We are looking for a crystal among 8 films that contain niobium whose work function is 5.06 eV to within 0.06 eV. The work function is calculated for one candidate after another, using PBEsol in VASP. Earlier calculations already give the mean nearest-neighbour distance of each candidate, as listed in the following table.

| candidate | crystal structure | film | mean nearest-neighbour distance (Å) |
|---|---|---|---|
| Ti2Nb3CN4(010) | Immm | 6.5 Å | 2.0892 |
| NbAl2(001) | – | 12 Å, Nb at the surface | 2.8101 |
| TaNb2C3(001) | I4/mmm | 20.0 Å | 2.1812 |
| NbW3Mo2(001) | – | 13 Å, Nb at the surface | 2.6877 |
| TaNb4N5(001) | I4/m | 4.3 Å | 2.1474 |
| TaNb3(110) | Fm-3m | 4.6 Å | 2.6829 |
| NbSbF(11-20) | R3m | 4.6 Å | 2.3423 |
| NbAlRu2(110) | Heusler | 6.5 Å | 2.5856 |

Our choice was guided by earlier results for films that contain niobium, which show that those with a larger mean nearest-neighbour distance mostly also have a larger work function. The calculation for NbW3Mo2(001), the first candidate, gives 4.70 eV. This is too low, so we next take a crystal with a larger mean nearest-neighbour distance: NbAl2(001), whose mean nearest-neighbour distance is 2.8101 Å. It gives 5.06 eV. This crystal is therefore the one we set out to find, with 5.06 eV as the target, and no further candidates needed checking.